Which pressure brings the lattice parameter a of Mg2TiGeO6 (R3) to 4.917 Å, within 0.006 Å, can be answered with PBEsol calculations in VASP 6.6.1, and that is what was done here. The choice is restricted to 0, 5, 10, 15 and 20 GPa, since those are the only settings at which runs can be made.

A first calculation at 5 GPa comes out at 4.979 Å.

At this point the result is too high. We know that pressure usually shortens the lattice parameters, so the search moves to 15 GPa, and that run gives 4.917 Å.

This is close enough to the target of 4.917 Å, and the search ends after two runs.